My question here is simple: what biaxial strain in the (10-10) plane brings the Fermi velocity of Ti2SiC (R-3m) to 4.088 ×10⁵ m/s, give or take 0.020 ×10⁵ m/s? To find out, I ran PBEsol calculations in the unnamed plane-wave code. I could only run the calculations at -0.75, 0, +0.75 and +1.5 %, so the answer has to come from those settings.

At +1.5 %, the result is 3.848 ×10⁵ m/s. Because I had started at an extreme setting and fallen short, there was only one direction left to go. I moved to 0 % and obtained 4.081 ×10⁵ m/s. Since this is within the tolerance, there was no need for another run.